Goal: a maximum zone-centre phonon frequency without LO shift of 341.90 cm⁻¹, within 10.00 cm⁻¹. Candidates: 14 crystals of space group Cm that contain arsenic. Method: PBEsol in the unnamed plane-wave code, one candidate per run.

The table below gives the bulk modulus for each candidate. The values come from earlier calculations.

\begin{tabular}{lr}
\hline
candidate & bulk modulus (GPa) \\
\hline
Al7AsP6 & 84.7 \\
AlIn5As2N4 & 95.7 \\
Al4SbAs3 & 66.3 \\
AlGa5As2P4 & 79.9 \\
Al4AsP3 & 83.1 \\
Al4SbAs2P & 69.3 \\
In4AsP3 & 64.0 \\
Al2InSb2As & 54.5 \\
Al6SbAsP4 & 77.4 \\
Al5Ga3As4N4 & 96.3 \\
Al5Ga3Sb4As4 & 55.5 \\
AlGaInAs3 & 65.2 \\
GaIn4Sb3As2 & 48.4 \\
AlIn5As2P4 & 65.9 \\
\hline
\end{tabular}

We choose by bulk modulus. For crystals of space group Cm that contain arsenic, a higher bulk modulus has mostly gone with a higher maximum zone-centre phonon frequency without LO shift. Al6SbAsP4 is calculated first. Its maximum zone-centre phonon frequency without LO shift is 435.04 cm⁻¹. The result is above the target. We pick a crystal with a lower bulk modulus. This is In4AsP3, at 64.0 GPa. It gives 324.90 cm⁻¹. Linear estimate for the bulk modulus: about 66.1 GPa. Nearest remaining candidate: AlIn5As2P4, with 65.9 GPa. Result: 394.99 cm⁻¹. This is too high, so we need a lower bulk modulus. AlGaInAs3 has 65.2 GPa. Its result is 346.94 cm⁻¹. This is the crystal we were looking for.